Tuning the lattice parameter a of TlBiS2 (R-3m) through the pressure

The question was at which pressure the lattice parameter a of TlBiS2 (R-3m) reached 4.043 Å, within 0.002 Å. We answered it with PET-OMAD-S calculations in UPET 0.3.1. The answer had to come from runs at 0, 0.5, 1, 1.5 and 2 GPa. Those were the only settings allowed.

First we tried 0 GPa. That gave 4.068 Å. So far the result was too high. It is known that pressure usually shortens the lattice parameters. That pointed to 1 GPa as the next setting. The run gave 4.042 Å. The result was close enough to the target of 4.043 Å. The search ended after two runs.